# Selection of a crystal by formation energy from crystals that contain caesium

The question is which of 11 crystals that contain caesium has a formation energy of −0.559 eV/atom, within 0.060 eV/atom. The formation energy is calculated with r2SCAN in VASP, one candidate at a time. The following table lists the candidates with their previously known mean atomic masses.

| candidate | mean atomic mass (u) |
|---|---|
| Cs2SnBr3Cl3 (R-3m) | 81 |
| CsLaSb2O7 (P4/mmm) | 57 |
| CsAgCl2 (P-3m1) | 78 |
| Cs2CdPbBr3Cl3 (Pmmm) | 93 |
| CsIn2MoF6 (Fm-3m) | 57 |
| CsRbAgAsCl6 (F-43m) | 61 |
| CsNiCl3 (P6_3/mmc) | 60 |
| Cs4Si3Te3 (Fmm2) | 100 |
| CsFeMo2O8 (P-3m1) | 42 |
| Cs2SnPbBrCl5 (I4mm) | 85 |
| Cs3K2AgSb2 (R-3m) | 104 |

The choice was guided by earlier results for crystals that contain caesium, in which a higher mean atomic mass usually accompanied a higher formation energy.

The first candidate is CsFeMo2O8, whose formation energy comes out as −2.128 eV/atom. As the value is below the target, Cs2CdPbBr3Cl3 is chosen next for its higher mean atomic mass of 93 u, and it gives −1.670 eV/atom. The result lies below the target, and the search moves to a higher mean atomic mass. For Cs3K2AgSb2 (104 u) the calculation yields −0.553 eV/atom. This crystal is therefore the one that was sought, and the search ended there.